The aim is to determine the biaxial strain in the (001) plane at which the mean nearest-neighbour distance of GeO2 (rutile) reaches 1.884 Å to within 0.005 Å. The question is addressed through calculations with rigid-ion Morse in LAMMPS 22 Jul 2025. Runs were possible at -3, -2, -1 and 0 % only, and the discussion below is confined to these settings.

Beginning at −3 %, the first run returns 1.823 Å. At −2 %, the calculation gives 1.846 Å. This setting was selected because the preceding value was too low and because stretching a crystal usually moves its atoms apart. Drawing a straight line through the two most recent results, the target would be met at approximately −0.3 %. The calculation is therefore made at 0 %, the nearest available setting, and gives 1.896 Å. The target therefore lies between the results at −2 % and 0 %, so the next calculation is made at −1 %, between these two settings. It gives 1.870 Å. A linear interpolation between the results for −1 % and 0 % suggests that the target of 1.884 Å would be reached at approximately −0.5 %. These two settings are neighbours, however, and neither yields a result within the tolerance, so the search ends without a match. The closer of them is 0 %, with 1.896 Å.

For reference, the following table lists every run in the sequence in which it was performed.

```
strain (%)  mean nearest-neighbour distance (Å)
−3                                        1.823
−2                                        1.846
0                                         1.896
−1                                        1.870
```